## Matching a given shear modulus among crystals of space group R-3

Calculations with MACE-MPA-0 in MACE are used to identify, among 11 crystals of space group R-3, a crystal with a shear modulus of 34 GPa, within 2 GPa. Candidates are taken one at a time.

The table below lists the mean nearest-neighbour distance of each candidate as obtained in earlier calculations.

| candidate | mean nearest-neighbour distance (Å) |
|---|---|
| LaScB2Se6 | 2.143 |
| LaMg2SbO6 | 2.069 |
| Na2NbOsO6 | 2.059 |
| MgHfB2O6 | 1.535 |
| TaPb2BiO6 | 2.168 |
| AlInO3 | 1.950 |
| HfZnO3 | 2.050 |
| LaIrPb2O6 | 2.147 |
| Na2TaAsO6 | 1.985 |
| NaNbO3 | 2.015 |
| Mg6TeSeO12 | 1.929 |

Previous results for crystals of space group R-3 show mean nearest-neighbour distance and shear modulus varying in opposite directions in most cases, those with a larger mean nearest-neighbour distance having a lower shear modulus. This was used to direct the search.

1. For the first candidate, LaMg2SbO6, the shear modulus comes out as 74 GPa.
2. Since the result is too high, TaPb2BiO6 is chosen next for its larger mean nearest-neighbour distance of 2.168 Å. Its calculated value is 35 GPa.

This crystal is therefore the one sought.